Finding the thickness of a film with (0001) faces at which TaSi2 (P6_222) reaches a target density of states near the Fermi level

The question here is at which thickness of a film with (0001) faces the density of states near the Fermi level of TaSi2 (P6_222) reaches 0.57 states/eV per atom, within 0.02 states/eV per atom. Calculations with PW91 in VASP are used to answer it. Before these calculations, all structures were relaxed with PBE. Only the settings 6.6, 11, 15.4 and 19.8 Å were available for the runs.

With 6.6 Å as the first setting, the result is 0.88 states/eV per atom. A value that is too high at an end of the range leaves just one direction to go. So the search moves to 11 Å. This run gives 0.74 states/eV per atom. Since the last step did not go far enough, 15.4 Å comes next, giving 0.63 states/eV per atom. The last step went the right way but not far enough, so the next run is at 19.8 Å, further on. It gives 0.56 states/eV per atom. Here the tolerance is met, and the search stops after four runs in total.